We look for the biaxial strain in the (100) plane that brings the minimum direct gap of Si3GeO8 (C2/m) to 5.64 eV, within 0.07 eV, calculating each setting with PBE0@PBE in GPAW 26.7.0. Before these calculations, the structures were relaxed with PBE. Only the settings -3, -1.5, 0, +1.5 and +3 % are available, so the search is limited to these values.

The search opens with a run at 0 %, which gives 6.31 eV.

That is too high. One run does not show which way to go, so a second run follows at +3 %. It gives 5.67 eV.

The result matches the target within the tolerance, so we stop here.